The target was a density of 5.53 g/cm³, within 0.01 g/cm³, for CrMoO4 (Cmmm), to be reached by choosing the strain along [100] under uniaxial stress. The calculations were done with PBE in VASP. No runs were possible at settings other than -1, 0, +1 and +2 %.

The first run, at 0 %, gave 5.56 g/cm³. The last value was too high. The next setting, +1 %, was taken from the side indicated by the fact that stretching a crystal usually lowers its density, and the run gave 5.53 g/cm³. The result matched the target of 5.53 g/cm³ within the tolerance, and no further runs were made.